We look for the pressure that gives ScAl3N4 (P3m1) an effective hole mass of 1.250 mₑ, within 0.006 mₑ, using TPSS calculations in Quantum ESPRESSO 7.5. Before these calculations, the structures had been relaxed with another method, PBEsol. Keep in mind that calculations are possible at 0, 4, 8 and 16 GPa only.

A first calculation at 4 GPa yields 1.342 mₑ.

The value is too high. One run alone does not tell the direction, so we try 16 GPa next and get 1.252 mₑ.

This result lies within the tolerance, and the search ends here.